### Selecting from crystals that contain molybdenum by Young's modulus

Which of 11 crystals that contain molybdenum has a Young's modulus of 162.6 GPa, within 8.0 GPa? The Young's modulus is calculated for one candidate at a time with PET-OMAD-S in UPET 0.3.1. Earlier calculations provide the formation energy for every candidate, as given in the following table.

```
candidate,formation energy (eV/atom)
Nb2MoSi4Ge2 (Cm),-0.48
TiNb2Mo3N6 (P3m1),-0.98
TaW2Mo (F-43m),-0.09
ZrHfW2Mo2 (Imm2),-0.15
WMo2Si5Ge (Cm),-0.48
TiMo (Cmmm),-0.09
HfTaMoC3 (Imm2),-0.56
Nb2WMoAs4 (Pmm2),-0.43
NbWMo2 (Heusler),-0.09
MoSi4C5 (P3m1),-0.04
Ta2WMoP4 (Pmm2),-0.81
```

Previous calculations on crystals that contain molybdenum show that a lower Young's modulus is mostly found together with a higher formation energy. The next candidate is chosen with this in mind. The first candidate is Ta2WMoP4, with a Young's modulus of 290.9 GPa. Being too high, the last result points to a higher formation energy. Nb2WMoAs4, with -0.43 eV/atom, is calculated next and gives 235.6 GPa. The result is too high, so a crystal with a higher formation energy is taken next: ZrHfW2Mo2, with a formation energy of -0.15 eV/atom. It gives 166.0 GPa. This crystal therefore meets the requirement, and the search concludes after three runs.